Which of 17 films that contain oxygen has an ionisation energy of 8.286 eV, within 0.100 eV? The ionisation energy is calculated for one candidate at a time, with WC in SIESTA 5.4.2. These calculations start from structures relaxed with a different method, r2SCAN. Earlier calculations report the band gap for all candidates. The values are collected in the following table.

```
candidate       crystal structure    film  band gap (eV)
MgTi2O5(001)                 Cmcm  10.0 Å           2.22
GaInO3(11-20)                 R3c   7.9 Å           1.37
AlInO3(11-20)                 R3c   7.7 Å           1.79
Al3GaO6(11-20)                R-3   9.8 Å           3.41
SiO2(101)                P4_12_12   4.1 Å           5.94
LiTaO3(11-20)                 R3c   7.8 Å           3.07
LaYO3(10-10)                  R32   6.9 Å           3.20
ScTaO4(010)                  P2/c   5.7 Å           4.04
MgZnO2(010)                Pmc2_1  16.8 Å           1.78
Sr2GaSbO6(100)               I4/m   8.3 Å           1.09
Li2TiO3(010)                 C2/c  12.8 Å           1.89
CuPbAsO4(001)                 P-1  15.0 Å           1.64
ZrGeO4(001)                I4_1/a   5.3 Å           3.65
Ba2YNbO6(110)               Fm-3m  11.9 Å           2.84
Mg4ZnO5(100)                 C2/m   4.3 Å           0.50
YAlO3(11-20)                 R-3c  10.6 Å           4.15
NbVO4(110)                 I4_1md   4.7 Å           0.20
```

For films that contain oxygen, earlier results link the band gap and the ionisation energy. A larger band gap mostly means a higher ionisation energy. The choice of candidates follows this rule.

The search begins with Li2TiO3(010). Its ionisation energy is 6.249 eV. Since the value is too low, we move to a larger band gap. The candidate is YAlO3(11-20) (4.15 eV), which gives 6.466 eV. Too low. A crystal with a larger band gap is next. SiO2(101) has 5.94 eV and gives 8.220 eV. This crystal is the one we looked for. The search ends here.